For GaN (wurtzite), the pressure is sought at which the density comes to 6.476 g/cm³ within 0.020 g/cm³. The runs use PBEsol in VASP. Calculations are available only at the following settings: 0, 3, 6, 9 and 12 GPa.

Starting at 0 GPa, the value comes out as 6.120 g/cm³. The value so far is too low. Since pressure raises the density, the next run uses 3 GPa, which gives 6.215 g/cm³. A straight line through the two latest runs gives about 11.2 GPa. Rounded to the nearest setting, 12 GPa, the run yields 6.474 g/cm³. The value falls inside the tolerance around the target, 6.476 g/cm³, and the search ends.

The runs appear in the table below in the order in which they were carried out.

```
pressure (GPa)	density (g/cm³)
0	6.120
3	6.215
12	6.474
```